## Search among films that contain tellurium for a given electron affinity

The question is which of 10 films that contain tellurium reaches an electron affinity of 4.084 eV, within 0.050 eV. Candidates are calculated one after another using r2SCAN in VASP 6.6.1. These calculations use structures previously relaxed with PBE.

Known band gap of the candidates, taken from earlier calculations:

| candidate | crystal structure | film | band gap (eV) |
|---|---|---|---|
| NaBiTe2(11-20) | R-3m | 9.0 Å | 1.45 |
| BaTe(110) | rock salt | 22.6 Å | 1.61 |
| Sc2GeTe2Se2(100) | Imm2 | 8.6 Å | 0.69 |
| Cd2TeSe(11-20) | P3m1 | 4.5 Å | 2.52 |
| GeTe(11-20) | R3m | 12.7 Å | 0.82 |
| TeO2(010) | P2_12_12_1 | 10.2 Å | 3.26 |
| Cd5Te4S(11-20) | R3m | 4.6 Å | 2.35 |
| SnPbTeS(010) | Cm | 6.6 Å | 0.56 |
| MgPbTeSe(11-20) | R3m | 8.5 Å | 1.93 |
| GaInTe2(11-20) | R-3m | 4.3 Å | 0.82 |

The choice follows earlier results for films that contain tellurium: those with a larger band gap mostly have a smaller electron affinity.

The first candidate is NaBiTe2(11-20). Its electron affinity comes out as 3.644 eV. To raise the result, the next crystal has a smaller band gap: GeTe(11-20), at 0.82 eV. Its calculation gives 4.089 eV. The search ends here, with this crystal as the answer.